Determination of the strain along [110] under uniaxial stress at which AgSbSe2 (P4/mmm) attains a specified density

For AgSbSe2 (P4/mmm), the strain along [110] under uniaxial stress is to be found at which the density equals 6.875 g/cm³ within 0.004 g/cm³. Runs are made with r2SCAN in VASP. Runs are limited to the following settings: -0.75, 0, +0.75 and +1.5 %.

The search is begun at 0 %, where 6.843 g/cm³ is found. Because stretching a crystal usually lowers its density, a value that is too low indicates on which side the search should continue. Accordingly, -0.75 % is tried next, and 6.872 g/cm³ is obtained. With this result inside the tolerance, the search is complete after two runs.